The aim was to find the biaxial strain in the (0001) plane for which the density of YSc2Al2N5 (R3m) equals 4.72 g/cm³ within 0.01 g/cm³. All runs used SevenNet-0 in SevenNet. Calculations are available only at the following settings: -3, -2, -1 and 0 %.

At −1 %, the calculation gives 4.65 g/cm³. It is known that stretching a crystal usually lowers its density. As the value so far was too low, the search moved to −3 %, where the result was 4.79 g/cm³. A straight line through the last two runs reaches the target at about −2.0 %. The nearest available setting, −2 %, gives 4.72 g/cm³. This lies within the tolerance of the target value, and the search therefore stops here.

The table below summarizes all runs described above, in chronological order.

| strain (%) | density (g/cm³) |
|---|---|
| −1 | 4.65 |
| −3 | 4.79 |
| −2 | 4.72 |